**Pressure needed for a target density in ScNi2 (cubic Laves)**

The pressure giving ScNi2 (cubic Laves) a density of 6.93 g/cm³ (within 0.02 g/cm³) is sought. Each run uses PET-MAD-S 1.6 in UPET 0.3.1. Runs are available only at 0, 2.5, 5 and 10 GPa.

First run at 0 GPa gives 6.71 g/cm³.

5 GPa was chosen next because pressure raises the density and the value so far is too low. It gives 6.93 g/cm³.

The result is close enough to 6.93 g/cm³. Search ends.